The aim is to determine the biaxial strain in the (10-10) plane at which the density of Cd4Hg4Te7Se (P3m1) reaches 6.805 g/cm³ to within 0.009 g/cm³. The question is addressed through calculations with Stillinger-Weber in LAMMPS 22 Jul 2025. Runs were possible at 0, +0.8, +1.6 and +2.4 % only, and the discussion below is confined to these settings.

As a starting point, the calculation at 0 % gives 6.991 g/cm³. At +0.8 %, the calculation gives 6.929 g/cm³. This setting was selected because the preceding value was too high and because stretching a crystal usually lowers its density. The straight line defined by the last two results crosses the target at roughly +2.40 %. The run at +2.4 %, the nearest setting, gives 6.810 g/cm³. As this value is within the tolerance of the target, the search is concluded, having required three runs in total.